The aim here is to find, among 10 arsenic-doped crystals, one with a substitution energy of 3.805 eV to within 0.100 eV. Each candidate gets its own r2SCAN+rVV10 calculation in the unnamed code, one after the other.

The table below collects the change in volume per atom of each candidate, taken from earlier calculations.

| candidate | crystal structure | defect | change in volume (%) |
|---|---|---|---|
| Bi2TeO2 | I4/mmm | As-doped, cell of 25 atoms | -0.8 |
| Ti2Te2C | I4/mmm | As-doped, cell of 25 atoms | -1.0 |
| CdGeP2 | I-42d | As-doped, cell of 32 atoms | 0.9 |
| ZrHf2Se4S2 | Cm | As-doped, cell of 27 atoms | -1.3 |
| NbMoS4 | Cm | As-doped, cell of 36 atoms | -0.1 |
| Cu2ZnSnS4 | I-4 | As-doped, cell of 32 atoms | 2.5 |
| Al5Mo | R-3c | As-doped, cell of 48 atoms | 0.3 |
| W3MoTe4Se4 | Pm | As-doped, cell of 24 atoms | -3.9 |
| Mo2Te3S | P3m1 | As-doped, cell of 24 atoms | -1.5 |
| SiC | P6_3mc | As-doped, cell of 32 atoms | 0.9 |

In earlier results for arsenic-doped crystals, those with a larger change in volume per atom have tended to show a higher substitution energy, and we use that to choose the next candidate.

The first candidate is As-doped Mo2Te3S, and it gives 0.328 eV. Too low. Going to a larger change in volume per atom, we tried As-doped Cu2ZnSnS4 (2.5 %) and got 3.803 eV. The target of 3.805 eV is met by As-doped Cu2ZnSnS4, at 3.803 eV, and we stop there after two runs.